Searching crystals of two elements for a target transverse speed of sound

One candidate at a time, PBEsol calculations in VASP 6.6.1 give the transverse speed of sound of 11 crystals of two elements, with the aim of reaching 1.552 km/s within 0.100 km/s.

The following table lists the volume per atom of each candidate, taken from earlier calculations.

| candidate | volume per atom (Å³) |
|---|---|
| LaIn (CsCl type) | 29.54 |
| TaV3 (Fm-3m) | 14.19 |
| NiSi (Pmmn) | 11.31 |
| VPt2 (Immm) | 14.16 |
| VZn3 (Cu3Au type) | 13.35 |
| LiI (zinc blende) | 31.74 |
| VN (WC type) | 8.36 |
| AgH (wurtzite) | 10.85 |
| MoO3 (ReO3 type) | 13.61 |
| Mn3Pd (Cu3Au type) | 11.44 |
| CuI (wurtzite) | 26.25 |

Since earlier results for crystals of two elements show that those with a larger volume per atom mostly have a lower transverse speed of sound, the volume per atom of each candidate offered a guide to where its transverse speed of sound would lie.

Starting with NiSi, the calculation gives 3.497 km/s. This is too high, so a crystal with a larger volume per atom is next: LaIn, whose volume per atom is 29.54 Å³. It gives 1.718 km/s. The last two results, joined by a straight line, point to a volume per atom of about 31.24 Å³. Running LiI (31.74 Å³), the nearest remaining, gives 1.149 km/s. For reference, the volume per atom sought lies in the interval from 29.54 Å³ to 31.74 Å³, as follows from the results so far and the rule used to choose candidates. The untried candidates all lie outside this interval. The search therefore closes without a match, and the closest computed value is 1.718 km/s, for LaIn.